Determination of the biaxial strain in the (10-10) plane that gave TaNbCN (R3m) the wanted in-plane stress

The objective was an in-plane stress of 6.1 GPa (tolerance 1.0 GPa) for TaNbCN (R3m), adjusted through the biaxial strain in the (10-10) plane. Runs were done in CP2K 2026.2 with PBE. The available runs covered -2, -1, +1 and +2 %, and nothing in between or beyond.

The search started at +2 %, which gave 10.5 GPa. The last result was too high. The next setting, -1 %, was chosen on the side indicated by the fact that more stretching needs more tensile stress. It gave -6.1 GPa. A linear estimate from the last two results put the target at about +1.2 %. The run was made at +1 %, the closest setting, and gave 5.5 GPa. That value lay within the tolerance, and the search was closed.